### Finding a crystal with a set longitudinal speed of sound among crystals of space group Immm

Which of 8 crystals of space group Immm has a longitudinal speed of sound of 3.169 km/s, within 0.100 km/s? The search answers this by calculating one candidate at a time with PET-OMAD-S in UPET.

Previous calculations provide the mean nearest-neighbour distance of all candidates. The table below lists them.

| candidate | mean nearest-neighbour distance (Å) |
|---|---|
| Na2PtS2 | 2.595 |
| Ta2GeC | 2.259 |
| La2YSe3 | 2.916 |
| CoW2B2 | 2.099 |
| HfTa6C7 | 2.221 |
| MgPb2TeSe2 | 2.924 |
| Mg5Se4S | 2.673 |
| Rb6TeSe2 | 3.470 |

The choice of candidates is guided by earlier results. For crystals of space group Immm, those with a larger mean nearest-neighbour distance mostly have a lower longitudinal speed of sound.

The first run is for HfTa6C7. It gives 5.935 km/s. The result is too high. So the search turns to a larger mean nearest-neighbour distance. The choice is La2YSe3, at 2.916 Å. Its result is 3.807 km/s. This result is too high. A crystal with a larger mean nearest-neighbour distance is therefore next. This is MgPb2TeSe2, with a mean nearest-neighbour distance of 2.924 Å. It gives 3.371 km/s. The target is lower than this. A larger mean nearest-neighbour distance is needed. Rb6TeSe2, with 3.470 Å, yields 2.568 km/s. The search ends without a match. The results so far place the wanted mean nearest-neighbour distance between 2.924 Å and 3.470 Å. None of the untried candidates has a mean nearest-neighbour distance in that range. The closest result is that of MgPb2TeSe2, at 3.371 km/s. The search used four runs in total.